This example shows how to search for the pressure that brings the volume per atom of Ga2BiAs (P-4m2) to 22.260 Å³, within 0.040 Å³. Each run is an r2SCAN calculation in the unnamed code. Runs are possible at 0, 0.5, 1, 1.5 and 2 GPa, and at no other settings in between or beyond these.

Our first calculation is at 0 GPa. The result is 22.686 Å³.

With the value currently too high, we can use the fact that pressure lowers the volume per atom. This points us to 1 GPa, which gives 22.283 Å³. The result is close enough to the target value of 22.260 Å³, so no further runs are needed.